To find the biaxial strain in the (100) plane at which Ba2Ca2Cu3HgO8 (P4/mmm) has a volume per atom of 14.57 Å³ (within 0.03 Å³), I did a series of PBEsol runs with VASP. The set-up only allows runs at -1.5, -0.75, 0, +0.75 and +1.5 %, so I can't check any intermediate values.

To begin with I did a run at 0 % and got 14.72 Å³. Because stretching a crystal usually gives it more volume, a value that is too high tells you which side of the range to search. I therefore went to -1.5 % and got 14.42 Å³.

A linear estimate from the last two points puts the target at roughly -0.75 %, so the next run was at -0.75 %, the closest available setting, giving 14.57 Å³. That falls within the tolerance, so no further runs were needed.